**Screening crystals of space group I4mm for a target mean nearest-neighbour distance**

The aim is to find, among 9 crystals of space group I4mm, one with a mean nearest-neighbour distance of 2.4816 Å, within 0.0200 Å. We calculate the mean nearest-neighbour distance for one candidate at a time with PBEsol in VASP 6.6.1. For each candidate, the mean atomic mass is already available:

```
candidate,mean atomic mass (u)
Ti3W4,125.57
ZrHf3Si4Se4,87.91
KLaIrO4,62.03
Ti2VW2N5,58.44
Zr2HfCN2,66.83
La3ScIn4,115.12
BaNi2AsP,72.12
AlFeMo,59.59
LaNdCuO4,58.67
```

Earlier results for crystals of space group I4mm show that those with a higher mean atomic mass mostly have a larger mean nearest-neighbour distance. This helps decide which candidate to try next.

1. The first candidate is KLaIrO4, with a mean nearest-neighbour distance of 2.1054 Å.
2. That is too low, so next comes a crystal with a higher mean atomic mass: ZrHf3Si4Se4, at 87.91 u. It gives 2.6526 Å.
3. A straight line through the last two results puts the target at a mean atomic mass of about 79.82 u. Of the crystals left, BaNi2AsP comes nearest (72.12 u) and gives 2.4721 Å.

That fits, so the search stops with this crystal.